This entry searches 10 crystals that contain barium for one whose longitudinal speed of sound is 6.427 km/s to within 0.020 km/s. Candidates are calculated one after another with rigid-ion Morse, using LAMMPS 22 Jul 2025.

The mean atomic mass of every candidate is already known and is listed below.

| candidate | structure | mean atomic mass (u) |
|---|---|---|
| Ba3ZrSn2O9 | P4/mmm | 59 |
| BaSr2Ti2SnO9 | P3m1 | 45 |
| BaCaTi2O6 | Fm-3m | 37 |
| Ba2SrZrTi2O9 | P-3m1 | 46 |
| BaZr2O5 | C2/m | 50 |
| Ba4ZrSn3O12 | Im-3m | 59 |
| BaSrZrSnO6 | F-43m | 53 |
| Ba2SrZr2SnO9 | Cmmm | 54 |
| Ba2SrTi3O9 | P-3m1 | 43 |
| Ba3ZrSn2O9 | P-3m1 | 59 |

Earlier results for crystals that contain barium point to a tendency for the longitudinal speed of sound to be lower when the mean atomic mass is higher, and the search makes use of this.

1. Starting with BaSr2Ti2SnO9, the calculation gives 6.978 km/s.
2. To bring the result down, a crystal with a higher mean atomic mass is needed, and Ba2SrZr2SnO9, with a mean atomic mass of 54 u, gives 6.969 km/s.
3. The value is too high, which points to a higher mean atomic mass. The next choice, Ba4ZrSn3O12 at 59 u, yields 6.424 km/s.

The result lies within the allowed deviation from the target, and this crystal ends the search.